Calculations with PBE in the unnamed plane-wave code are used to establish the biaxial strain in its plane that gives MnBr2 (single layer) a mean nearest-neighbour distance of 2.7038 Å, to within 0.0007 Å. Only the settings 0, +0.5, +1 and +1.5 % can be used for runs.

The first run, at +1 %, gives 2.7134 Å. So far the value is too high. It is known that stretching a crystal usually moves its atoms apart, and the search is therefore moved to +0.5 %, where 2.7086 Å results. On a straight line through the last two results the target lies near 0.00 %. This is approximated by 0 %, which gives 2.7040 Å. Agreement with the target within the tolerance is reached, and the search is closed, three runs having been made.